Screening crystals of four elements for a specified bulk modulus

Out of 12 crystals of four elements, I looked for one with a bulk modulus of 153 GPa, within 5 GPa. Each candidate was calculated in turn using PET-OMat-S in UPET.

For each of the candidates, the volume per atom is known from previous calculations. These values are given below.

| candidate | structure | volume per atom (Å³) |
|---|---|---|
| La3MnAl2O9 | P4/mmm | 11.44 |
| CsSnI2Br | P4/mmm | 46.93 |
| AlGaAg2Te4 | Pc | 31.58 |
| Be3CdSe2S2 | R3m | 18.44 |
| ScTaPb2O6 | C2/m | 13.70 |
| MgCdTeSe | I2_12_12_1 | 31.73 |
| TaInCoRu | P4mm | 15.75 |
| CaZnCd2O4 | P3m1 | 16.13 |
| Mg2ZrVS6 | R3 | 19.96 |
| GaIn3SbAs3 | R3m | 29.74 |
| K2TiWO6 | P4/mmm | 12.61 |
| Mg5HgTeSe5 | P3m1 | 28.77 |

The choice of candidates was guided by earlier results for crystals of four elements, in which a larger volume per atom is mostly accompanied by a lower bulk modulus.

For the first candidate, Mg2ZrVS6, the bulk modulus is 71 GPa. Since the result is too low, I moved to La3MnAl2O9, whose volume per atom is smaller at 11.44 Å³, and this gives 171 GPa. A linear estimate based on the last two results suggests a volume per atom of about 12.97 Å³. Of the remaining crystals, K2TiWO6 (12.61 Å³) lies nearest to this, and its result is 154 GPa. This is close enough to 153 GPa to meet the tolerance, so this crystal is the one that was wanted.